## Adjusting strain along [100] under uniaxial stress to reach a target volume per atom in In6Se7 (P2_1/m)

Target for this search: a volume per atom of 26.283 Å³ for In6Se7 (P2_1/m), within 0.020 Å³, set by choosing the strain along [100] under uniaxial stress. The runs are done with r2SCAN in the unnamed code. The available settings are -2, -1, 0, +1 and +2 %, and runs at settings in between are not possible.

The search begins at 0 %, which gives 26.387 Å³. The value so far is too high. Because stretching a crystal usually gives it more volume, the next run uses -1 %, which gives 26.283 Å³. That is close enough to 26.283 Å³, and the search stops after two runs.